**Finding the pressure that gives InSiPb (P6_3/mmc) a chosen volume per atom**

My aim was to find the pressure for which the volume per atom of InSiPb (P6_3/mmc) comes to 24.23 Å³ with an accuracy of 0.03 Å³. I did this with r2SCAN in VASP. Only 0, 0.5, 1 and 1.5 GPa could be used as settings in my runs.

At 0 GPa, where I began, the value came out as 24.68 Å³.

The value so far was too high. Since pressure lowers the volume per atom, I moved to 1 GPa, which gave 24.22 Å³.

The result is within the tolerance, which ended the search after two runs.

If I interpolate between the runs, exactly 24.23 Å³ would be reached at about 0.978 GPa.